At which share of Cd replaced by Zn does the band gap of CdSeO3 (Pnma) reach 4.717 eV, within 0.020 eV? We answer this with HSE06 calculations in VASP. The relaxed structures come from PBEsol. We can only run the calculations at 0, 25, 50, 75 and 100 %.

A first calculation at 75 % returns 4.998 eV. The value is too high, but the direction is not yet known. A second run at 50 % gives 4.866 eV. From the last two runs, a straight line hits the target at roughly 22 %. At 25 %, the closest setting, the result is 4.782 eV. A straight line through the last two runs reaches the target near 6 %. The closest available setting is 0 %, which gives 4.718 eV. That matches 4.717 eV within the tolerance, and the search is done.